## NbSnSe2S2 (Cm): adjusting the shear strain between [010] and [100] to match a given mean nearest-neighbour distance

The task: find the shear strain between [010] and [100] at which NbSnSe2S2 (Cm) has a mean nearest-neighbour distance of 2.521 Å, give or take 0.002 Å. Each trial is a PBE+D3(BJ) calculation run in VASP 6.6.1. The available settings are limited to 0, +1.8, +3.6 and +5.4 %.

We start at 0 %. The result is 2.532 Å. We began at one end of the range and got a value above the target. The search can only continue in one direction now. Trying +3.6 % gives 2.494 Å. From the last two results, a straight line suggests about +1.0 %. So we try +1.8 %, the nearest available setting. The result is 2.522 Å. The result falls within the tolerance, so the search is finished after three runs.